The aim was to find the biaxial strain in the (0001) plane at which the electronic permittivity of YAuO2 (P6_3/mmc) reached 5.356, within 0.020. This was determined by calculations with LDA in Quantum ESPRESSO. The crystal structures had been relaxed beforehand with PBE. Only the settings -1.5, 0, +1.5 and +3 % were accessible to the calculations.

The initial setting was +1.5 %, for which 5.437 was obtained. Being too high, the result called for a second run, since one run alone did not indicate the direction. At 0 %, the value was 5.540. A linear estimate put the target at approximately +2.7 %. The closest setting that could be used was +3 %, where the result was 5.351. The value was within the tolerance, so the search concluded after three runs.